Which biaxial strain in its plane gives Sb2Te2Se (single layer) a mean nearest-neighbour distance of 2.936 Å, within 0.002 Å? Each run is a PBEsol calculation in VASP. Only the settings 0, +1.2, +2.4 and +3.6 % are open for runs.

At +2.4 % the calculation gives 2.958 Å.

So far the result is too high. Because stretching a crystal usually moves its atoms apart, the search moves to +1.2 %. The result there is 2.947 Å.

Drawing a straight line through the last two results gives about 0.0 %. 0 % is the nearest setting and yields 2.936 Å.

That lies close enough to the target of 2.936 Å, and the search stops here after three runs.